### Looking through crystals that contain silicon to match a required minimum direct gap

The question was which of 12 crystals that contain silicon would reach a minimum direct gap of 4.468 eV, to within 0.100 eV. To answer it, the minimum direct gap was calculated for one candidate after another with PW91, using VASP. For the geometry, structures that had previously been relaxed with PBE were used.

For all candidates, the mean atomic mass was already available, as shown in the table.

```json
[
  {"candidate": "Si2GeCO8", "structure": "C2", "mean atomic mass (u)": 22},
  {"candidate": "Ti2Si3C5", "structure": "P3m1", "mean atomic mass (u)": 24},
  {"candidate": "Si3Ge3N8", "structure": "Cc", "mean atomic mass (u)": 30},
  {"candidate": "HfSiC2", "structure": "R3m", "mean atomic mass (u)": 58},
  {"candidate": "TiSi2O6", "structure": "C2", "mean atomic mass (u)": 22},
  {"candidate": "Cu4SiCO6", "structure": "C2", "mean atomic mass (u)": 33},
  {"candidate": "Hf2Si3C5", "structure": "P3m1", "mean atomic mass (u)": 50},
  {"candidate": "Mg2ZnSi3N6", "structure": "Cm", "mean atomic mass (u)": 24},
  {"candidate": "RuSi", "structure": "P2_13", "mean atomic mass (u)": 65},
  {"candidate": "MgSiN2", "structure": "Pna2_1", "mean atomic mass (u)": 20},
  {"candidate": "TiSi2CO8", "structure": "C2", "mean atomic mass (u)": 20},
  {"candidate": "TiSiC2", "structure": "P3m1", "mean atomic mass (u)": 25}
]
```

Earlier results showed a trend for crystals that contain silicon: those with a higher mean atomic mass mostly had a smaller minimum direct gap. This guided which candidate was tried. The first calculation was for HfSiC2, and the result was 1.258 eV. Since the result was below the target, I moved to a lower mean atomic mass and took TiSiC2 (25 u). This gave 1.378 eV. The value was too low. The next candidate therefore had a lower mean atomic mass: MgSiN2, with 20 u, which gave 4.405 eV. MgSiN2 met the target with 4.405 eV, after three runs.